We want a crystal with a density of 4.9 g/cm³, give or take 0.6 g/cm³, from a set of 10 crystals of two elements. Each candidate gets its own r2SCAN calculation in VASP 6.6.1. The table below gives the mean atomic mass of each candidate, which is known beforehand.

| candidate | mean atomic mass (u) |
|---|---|
| VO2 (Pbcn) | 27.6 |
| Si5Ge3 (P-43m) | 44.8 |
| TaW2 (I4/mmm) | 182.9 |
| Si5C (P2/m) | 25.4 |
| Nb3Ge (Cu3Au type) | 87.8 |
| Al2Ga (Cmcm) | 41.2 |
| IrW (Pmma) | 188.0 |
| InAg (CsCl type) | 111.3 |
| TiAl3 (Pmm2) | 32.2 |
| Si3Pb (P-4m2) | 72.9 |

We can use a trend seen before in crystals of two elements: a higher mean atomic mass mostly comes with a higher density. It points to the next candidate.

The first candidate is Nb3Ge. Its density comes out at 8.5 g/cm³. Since the result is too high, we turn to Si5Ge3, which has a lower mean atomic mass (44.8 u). It gives 3.5 g/cm³. Since the result is too low, we turn to Si3Pb, which has a higher mean atomic mass (72.9 u). It gives 4.9 g/cm³. This crystal meets the target, and we stop.